The search covers 10 crystals of space group I4/mmm that contain hafnium. The target is an elastic constant C13 of 31 GPa with a tolerance of 3 GPa, and each candidate is calculated singly with PET-OMat-S in UPET 0.3.1. The starting point is the formation energy of each candidate, taken from earlier calculations. The table lists them.

| candidate | formation energy (eV/atom) |
|---|---|
| Zr2HfCN2 | -1.576 |
| HfAl3 | -0.381 |
| Hf4CN3 | -1.648 |
| HfCr2N3 | -0.890 |
| HfTa2C3 | -0.783 |
| CsHf2P2 | -0.736 |
| Hf2Cr3N5 | -0.974 |
| Zr2Hf3N5 | -1.811 |
| Hf2Nb2CrN5 | -1.171 |
| LiHf2 | 0.144 |

Earlier work on crystals of space group I4/mmm that contain hafnium links the formation energy to the elastic constant C13 inversely. Where the formation energy is higher, the elastic constant C13 mostly falls. This guides the selection.

1. The first candidate is Zr2HfCN2. Its elastic constant C13 comes out as 111 GPa.
2. The result is above the target. Moving to a higher formation energy leads to HfAl3, whose formation energy is -0.381 eV/atom. The calculation gives 62 GPa.
3. This result is too high. A crystal with a higher formation energy is taken next. This is LiHf2, with a formation energy of 0.144 eV/atom, and it gives 33 GPa.

This crystal meets the target of 31 GPa within the tolerance. Three runs were needed in total.